This search goes through 13 cadmium-doped crystals looking for a substitution energy of 3.9 eV, within 0.2 eV. We run PBEsol in VASP on one candidate at a time.

The table below collects the distance to the site's neighbours of each candidate, taken from earlier calculations.

```
candidate    crystal structure                                                                defect  mean distance to neighbours (Å)
CuAgHgGeTe4                I-4                                            Cd-doped, cell of 40 atoms                            2.831
Al5Mo                   P6_322                                            Cd-doped, cell of 36 atoms                            2.832
LaYO3                     P3m1                                            Cd-doped, cell of 30 atoms                            2.263
Al3In                   I4/mmm                                            Cd-doped, cell of 32 atoms                            3.019
LiInO                   P4/mmm   Cd-doped, −1.5% biaxial strain in the (001) plane, cell of 24 atoms                            2.359
AlGa3O6                     R3                                            Cd-doped, cell of 40 atoms                            2.187
NaInF4                    R-3m                                            Cd-doped, cell of 24 atoms                            2.276
Al2Ru                     Fddd                                            Cd-doped, cell of 24 atoms                            2.710
NaScO2                    R-3m  Cd-doped, +4.5% biaxial strain in the (0001) plane, cell of 28 atoms                            2.562
ScZr2InN4                  R3m                                            Cd-doped, cell of 32 atoms                            2.394
AlGa4N5                    R3m                                            Cd-doped, cell of 40 atoms                            2.153
Ag3Sb                     Pmm2                                            Cd-doped, cell of 32 atoms                            3.027
Al2Ga3InN6                P3m1                                            Cd-doped, cell of 48 atoms                            2.164
```

Previous calculations on cadmium-doped crystals show a pattern: where the distance to the site's neighbours is larger, the substitution energy is mostly lower. This steers our choice. The search opens with Cd-doped LiInO. Its substitution energy is 0.5 eV. Too low. Going to a smaller distance to the site's neighbours, we tried Cd-doped AlGa4N5 (2.153 Å) and got 3.9 eV. This crystal meets the target of 3.9 eV, which completes the search.